The aim is to find, among 13 crystals that contain germanium, a crystal whose bulk modulus is 159.66 GPa within 5.00 GPa. Each candidate is calculated in turn with PBEsol in the unnamed plane-wave code.

The following values of volume per atom for the candidates come from earlier calculations.

```
candidate          volume per atom (Å³)
Y2Ge2O7 (C2/m)                    14.01
Ni4Si3Ge (Pm)                     12.13
ZrTaGe2 (R-3m)                    18.59
Ta2NbGe3 (P-3m1)                  17.56
Ti8Si7Ge (Pmmm)                   14.29
Ga4SiGeS2 (I-4)                   21.61
Th2SiGeO8 (I-4m2)                 13.81
Ge2Pb3C (P3m1)                    27.09
WMoSiGe3 (Cm)                     14.48
Pt8Si3Ge (P2/m)                   15.57
Cd2Ge2AsP3 (C2)                   22.78
TiNbSi3Ge (C2)                    14.48
CoGe2 (I4/mmm)                    13.76
```

Within crystals that contain germanium, volume per atom and bulk modulus mostly move in opposite directions in earlier results, with a larger volume per atom giving a lower bulk modulus. This guides which candidate comes next.

WMoSiGe3 comes first. Its bulk modulus is 195.30 GPa. Too high, so the search moves to a larger volume per atom. Ta2NbGe3, at 17.56 Å³, gives 162.02 GPa. It is therefore the crystal that was sought, and no further candidates need checking.